The search concerns ZrHf4C2N3 (Imm2) and asks which biaxial strain in the (001) plane brings its mean nearest-neighbour distance to 2.272 Å, within 0.001 Å. The answer is obtained from PBE calculations in GPAW. Calculations are available only at -1, -0.5, 0, +0.5 and +1 %.

Starting at +0.5 %, the calculation gives 2.277 Å.

So far the result is too high. It is known that stretching a crystal usually moves its atoms apart. The search therefore moves to -0.5 %, and the result there is 2.266 Å.

A linear estimate from the last two runs places the target at about +0.05 %. The run is made at 0 %, the nearest available setting, and gives 2.271 Å.

The value is thus close enough to the target of 2.272 Å, and the search concludes.